We look for the biaxial strain in the (001) plane at which AlGa5N6 (Cm) has a strain normal to the plane of -0.6 %. A difference of 0.1 % is allowed. The runs use PBEsol in VASP 6.6.1. Only a fixed set of settings can be used. These are -1.6, -0.8, +0.8 and +1.6 %.

We begin with -1.6 % and obtain 1.2 %. From physics we know that a crystal that is stretched in a plane usually gets thinner across it. The current value is too high, so we move to +0.8 %. The result is -0.6 %. It is within the tolerance. So two runs were enough to reach the target.